## Selecting from crystals that contain lanthanum a crystal of given band gap

The task is to find one of 10 crystals that contain lanthanum whose band gap is 3.0 eV, within 0.1 eV. The band gap is obtained from calculations with PBEsol in FLEUR, made for a single candidate at a time. For guidance we have the mean atomic mass of each candidate, which is known in advance and given in the following table.

| candidate | mean atomic mass (u) |
|---|---|
| BaLa3As3S (P-6m2) | 101 |
| LaScAl2O6 (P-3m1) | 33 |
| La2AlNiO6 (P4/mmm) | 46 |
| LaNi4Au (P-6m2) | 95 |
| La2PdO4 (I4/mmm) | 64 |
| La2ScAlO6 (I4/m) | 45 |
| LaInO3 (R-3c) | 60 |
| LaYO3 (P3m1) | 55 |
| Ba3LaAs2 (Immm) | 117 |
| LaSm (P4/mmm) | 145 |

Earlier results for crystals that contain lanthanum show that those with a higher mean atomic mass mostly have a smaller band gap. This guides the choice among the candidates. Taking Ba3LaAs2 as the first candidate, we obtain a band gap of 0.0 eV. This is too low, so a crystal with a lower mean atomic mass comes next: LaYO3, whose mean atomic mass is 55 u. It gives 4.0 eV. The last two results, read as a straight line, place the target at a mean atomic mass of about 70 u. This points to La2PdO4, the nearest of the remaining candidates at 64 u, which gives 0.0 eV. On a linear estimate from the last two results, the target corresponds to a mean atomic mass of roughly 57 u. The closest remaining candidate is LaInO3, at 60 u, which yields 3.0 eV. That agrees with 3.0 eV within the tolerance, so this crystal is the one we were looking for.